SrTe (rock salt): adjusting share of Te replaced by S to reach a given volume per atom

For SrTe (rock salt) I look for the share of Te replaced by S that brings the volume per atom to 28.02 Å³ within 0.40 Å³. The runs are PBEsol+D3(BJ) calculations done in GPAW. For this question I am restricted to runs at 0, 25, 50, 75 and 100 %.

Beginning with 0 %, I get 34.46 Å³. I began at an extreme setting, and the value came out too high. That leaves the settings on a single side, and of these I take 25 % next. The result is 32.51 Å³. On a straight line through the last two runs the target lies at about 83 %, so I go to 75 %, the nearest setting on offer. It gives 28.15 Å³. The result falls inside the tolerance, and I stop the search at this point.